## Adjustment of share of N replaced by C to obtain a prescribed density for Ta5NbN3 (Cm)

For Ta5NbN3 (Cm), the share of N replaced by C is varied until the density comes within 0.020 g/cm³ of 13.891 g/cm³, with each setting calculated in MACE at the MACE-MPA-0 level. Calculations can be performed only at 0, 33.3, 66.7 and 100 %.

The initial setting is 66.7 %, for which the calculation gives 13.781 g/cm³.

As the value falls short of the target and the direction of change is not yet known, a further run at 33.3 % is carried out. It yields 13.905 g/cm³.

This is within the tolerance around the target of 13.891 g/cm³, and the search is ended after two runs.